Calculations with PET-MAD-S 1.6 in UPET are used to find the pressure for which W3MoO12 (I4mm) attains a density of 6.703 g/cm³, to within 0.020 g/cm³. The settings considered here are restricted to 0, 3, 6 and 12 GPa.

An initial run is made at 6 GPa and results in 6.504 g/cm³. It is known that pressure raises the density. With the current value too low, the calculation was therefore repeated at 12 GPa, which yielded 6.705 g/cm³. The result is therefore sufficiently close to the target of 6.703 g/cm³, and no further runs were needed. Exactly 6.703 g/cm³ is estimated, by interpolation between the runs, to lie at about 11.94 GPa.